**Finding the right biaxial strain in the (100) plane for a chosen density in Sn2TeSe (P4/mmm)**

At which biaxial strain in the (100) plane does the density of Sn2TeSe (P4/mmm) reach 6.14 g/cm³, within 0.01 g/cm³? Calculations with r2SCAN in GPAW can answer this. Runs were possible at a fixed set of settings only. These were 0, +0.75, +1.5 and +2.25 %.

The search begins at +1.5 %, with a result of 6.08 g/cm³. It is known that stretching a crystal usually lowers its density. With the value too low, the search turns to 0 %. The result there is 6.20 g/cm³.

A straight line through the last two runs hits the target at about +0.75 %. The nearest available setting is +0.75 %. It gives 6.14 g/cm³. That is within the tolerance, and the search ends.